For Al2AsP (P-4m2), the shear strain between [001] and [110] is varied until the minimum direct gap comes to 1.28 eV within 0.01 eV. Runs use GPAW 26.7.0 with PBE+D3. Only the settings 0, +1.5, +3 and +4.5 % are available for runs.

The first run, at 0 %, gives 1.45 eV. The first run used an end of the available range and gave a value above the target. Only settings on one side remain, so +3 % is run next. It gives 1.35 eV.

Drawing a straight line through the last two runs puts the target at about +5.1 %. The run at +4.5 %, nearest to it, gives 1.28 eV. This meets the target 1.28 eV within the tolerance. The search ends here, after three runs.